### Lattice parameter a of GaAl3N4 (P3m1) versus pressure: search for a target value

Target: a lattice parameter a of 3.143 Å for GaAl3N4 (P3m1), within 0.001 Å. The pressure is varied, and each run is calculated with PBE in VASP 6.6.1. Results can be obtained for 0, 1.5, 3 and 4.5 GPa, but not for intermediate or other settings.

The run at 0 GPa comes first and gives 3.150 Å. Because pressure usually shortens the lattice parameters, a value that is too high points to the next setting, 1.5 GPa. It gives 3.142 Å. This satisfies the target within tolerance, and the search ends. Between the runs, the interpolated setting for exactly 3.143 Å is about 1.31 GPa.